# The biaxial strain in the (001) plane that gives BiSCl (Pnma) a chosen band gap

For BiSCl (Pnma), the band gap depends on biaxial strain in the (001) plane. The aim is a value of 1.86 eV, within 0.01 eV. The calculations are done with PBE+D3(BJ) in VASP. The settings at which a calculation may be performed are restricted to -1.5, 0, +1.5 and +3 %.

The search begins at 0 %. There the value is 1.80 eV.

The result falls short of the target. A second run is needed to find the direction. At -1.5 % the value is 1.86 eV. The value is close enough to the target. No further runs are needed.